The aim is to find the share of S replaced by Te at which the lattice parameter b of InBiS3 (R3m) reaches 4.0657 Å, within 0.0200 Å. This is determined by calculations with r2SCAN+D3(BJ) in VASP 6.6.1. Calculations can be carried out only at the following settings: 0, 33.3, 50, 83.3 and 100 %.

The initial run is made at 33.3 % and gives 3.9752 Å. The value lies below the target. To establish the direction, a second run is made at 0 %, with the result 3.9024 Å. Drawing a straight line through the two latest results gives about 75 % for the target. The run is made at 83.3 %, the nearest available setting, and yields 4.2499 Å. Since the target falls between the values at 33.3 % and 83.3 %, a run is made at 50 %, which lies between these settings. It yields 4.0694 Å. As this is within the tolerance of the target value, no further runs were made. The search required four runs. By interpolation between the calculated points, the setting for exactly 4.0657 Å is about 49.3 %.

The table below lists each run in the sequence in which it was performed.

```
share replaced (%)   b (Å)
33.3                3.9752
0                   3.9024
83.3                4.2499
50                  4.0694
```